The task is to find the share of S replaced by Se that brings the lattice parameter b of LiSbS2 (P2_1/m) to 5.611 Å, within 0.008 Å. Each run is a calculation with PET-OMat-S in UPET 0.3.1. Only the settings 0, 25, 50 and 75 % can be computed. Values between them are not available.

The first run, at 50 %, gives 5.636 Å. So far the value is too high. To learn which way to go, we calculate at 75 % as well. This gives 5.660 Å. A straight line through the last two runs reaches the target at about 24 %. The nearest available setting is 25 %. It gives 5.607 Å. This lies within the tolerance of the target, so the search ends.